Which of 13 crystals that contain silicon has a minimum direct gap of 6.388 eV, within 0.200 eV? The minimum direct gap is calculated for one candidate at a time with rSCAN in VASP.

For each candidate, the mean atomic mass is known in advance, as listed below.

| candidate | mean atomic mass (u) |
|---|---|
| VCoSi (half-Heusler) | 45.99 |
| HfNiSi (half-Heusler) | 88.42 |
| Si3Ge (P3m1) | 39.22 |
| Si2SnO6 (C2) | 30.10 |
| SiGeO4 (Cmmm) | 27.45 |
| Si7Ge (Pmm2) | 33.65 |
| SiGe (P-3m1) | 50.36 |
| HfSi3Ge2N8 (C2) | 37.15 |
| HgSiPN (P3m1) | 68.41 |
| Si2GeO6 (C222) | 24.98 |
| CdSiO3 (R-3c) | 37.70 |
| SiO2 (C2) | 20.03 |
| CrSi2 (P6_222) | 36.06 |

Among crystals that contain silicon, a higher mean atomic mass has in earlier results mostly gone together with a smaller minimum direct gap. The search draws on this tendency. For Si7Ge, the first candidate, the calculation yields 0.879 eV. The next candidate, SiO2, has a lower mean atomic mass of 20.03 u, since the last result was too low. It gives 6.507 eV. With this result the target is met within the tolerance. This crystal is the answer, and the search took two runs.